This entry records a search over biaxial strain in its plane for MoS2 (single layer). The target is an electron affinity of 4.798 eV, within 0.030 eV, and each run is a PBE calculation in VASP. The available runs cover 0, +1.2, +2.4 and +3.6 % and nothing in between.

My first calculation is at +2.4 %. It gives 4.624 eV. The value is too low. With a single run I cannot tell the direction, so I make a second run at +3.6 %, which gives 4.798 eV. This result meets the target within the tolerance, and two runs were enough.